At which strain along [100] under uniaxial stress does the transverse strain of Bi2SeO2 (I4/mmm) come to 0.250 %, within 0.050 %? Calculations with PBEsol in the unnamed plane-wave code answer this. Runs are available only at the following settings: -1.5, -0.75, +0.75 and +1.5 %.

At +1.5 %, the first result is -0.466 %. A crystal that is stretched in one direction usually shrinks across it. With the value too low, this points to +0.75 % as the next setting. Result: -0.233 %. From a straight line through the two latest results, the target falls at roughly -0.80 %. The closest available setting is -0.75 %. It yields 0.241 %. The target of 0.250 % is met within tolerance, and the search stops here.

The runs are summarized below in the sequence in which they were carried out.

```
strain (%)  transverse strain (%)
1.5                        -0.466
0.75                       -0.233
-0.75                       0.241
```